Looking among 10 crystals of three elements for an effective hole mass of 1.399 mₑ within 0.100 mₑ. Effective hole mass is calculated for one candidate at a time, with r2SCAN in VASP 6.6.1.

The table gives the band gap of each candidate, taken from earlier calculations.

\begin{tabular}{lr}
\hline
candidate & band gap (eV) \\
\hline
B3AsO6 (C2) & 5.14 \\
GaInS2 (I222) & 0.35 \\
Cs2SnAs2 (Ibam) & 1.26 \\
In5As2P3 (Cm) & 0.61 \\
CsSnI3 (P4/mbm) & 0.63 \\
AlAuS2 (R-3m) & 2.00 \\
WPb3O6 (Fm-3m) & 0.55 \\
GaInP2 (Amm2) & 1.44 \\
HfSnO4 (Pmma) & 3.53 \\
MgTiO3 (Cm) & 2.96 \\
\hline
\end{tabular}

For crystals of three elements, earlier results link a larger band gap mostly to a larger effective hole mass, which guides the next choice.

1. B3AsO6 first: 3.321 mₑ.
2. The result is too high, so MgTiO3 follows, its band gap smaller at 2.96 eV. Result 1.651 mₑ.
3. This is too high, so a crystal with a smaller band gap is taken next: AlAuS2, whose band gap is 2.00 eV. It gives 0.624 mₑ.

The search stops here. Judging by the results so far and the rule that guided the search, the wanted crystal has a band gap between 2.00 eV and 2.96 eV. None of the candidates not yet tried is in that range. The closest so far is MgTiO3, with 1.651 mₑ.